Here we search 12 crystals of space group Pmm2 for one with a minimum optical phonon frequency of 37 cm⁻¹, accepting a deviation of 2 cm⁻¹. The calculations, made one candidate at a time, use Stillinger-Weber in LAMMPS 22 Jul 2025. For each candidate, the mean nearest-neighbour distance is known from earlier calculations and is shown below.

| candidate | mean nearest-neighbour distance (Å) |
|---|---|
| Cd4TeSe2S | 2.6189 |
| Zn2Cd2TeSe3 | 2.5369 |
| Zn4Te3Se | 2.5539 |
| Zn3CdTe3S | 2.5379 |
| Zn2Hg2Te2SeS | 2.5172 |
| Hg8Te7Se | 2.7560 |
| CdHg3Te3Se | 2.7179 |
| Zn4SeS3 | 2.3639 |
| Zn6Te2SeS3 | 2.4387 |
| Hg4Te2SeS | 2.6356 |
| CdHgSeS | 2.5600 |
| Cd4Te3S | 2.6720 |

For crystals of space group Pmm2, earlier results suggest a simple rule: where the mean nearest-neighbour distance is larger, the minimum optical phonon frequency is mostly lower. We let this rule guide the search.

We begin with Zn3CdTe3S. Its minimum optical phonon frequency comes out as 60 cm⁻¹.

This is too high, so we next choose a crystal with a larger mean nearest-neighbour distance: Cd4Te3S, whose mean nearest-neighbour distance is 2.6720 Å. It gives 59 cm⁻¹.

Because this is too high, the next run is for Hg8Te7Se, a crystal with a larger mean nearest-neighbour distance (2.7560 Å). It yields 36 cm⁻¹.

This crystal therefore meets the target of 37 cm⁻¹, and the search is complete. It took three runs.